For SiGe3Sn4 (P3m1), the mean nearest-neighbour distance should be 2.640 Å, within 0.001 Å. Which biaxial strain in the (0001) plane gives this? GFN1-xTB calculations in tblite 0.8.0 are used to find out. We can run the calculation at -1.5, 0, +1.5 and +3 % only.

First run: 0 %. Result: 2.626 Å.

The result is too low. Recall that stretching a crystal usually moves its atoms apart. We therefore try +3 % and get 2.640 Å.

This is within the tolerance of the target value. We stop here after two runs.